Among 14 crystals that contain carbon, a crystal with a density of 4.80 g/cm³ (tolerance 0.40 g/cm³) was sought. Each candidate was calculated in turn with PBEsol in Quantum ESPRESSO.

The mean atomic mass of each candidate was already known and is listed below.

| candidate | structure | mean atomic mass (u) |
|---|---|---|
| TaNbC2 | Pmm2 | 74 |
| Si2Ge2SnC | Imm2 | 55 |
| Sc2C | I4_1/amd | 34 |
| TaNbC2 | P-6 | 74 |
| Hf2CN | Pmmn | 96 |
| ZrTa3C4 | Pm-3m | 85 |
| TiW3C2N2 | P3m1 | 81 |
| NiCuBC | Amm2 | 36 |
| GeSiC2 | Cm | 31 |
| SrCN2 | R-3m | 32 |
| Si9C | I-4m2 | 26 |
| Y3PbC | Pm-3m | 97 |
| TaNb2CN2 | P-3m1 | 68 |
| WSiC2 | Pmn2_1 | 59 |

The candidates were ordered using a trend found in earlier results for crystals that contain carbon: those with a higher mean atomic mass mostly had a higher density. TaNb2CN2 was calculated first. Its density came out at 10.54 g/cm³. With the result too high, the search moved to a lower mean atomic mass: GeSiC2 (31 u), which gave 4.67 g/cm³. This crystal fulfilled the target, 4.80 g/cm³, and the search ended after two runs.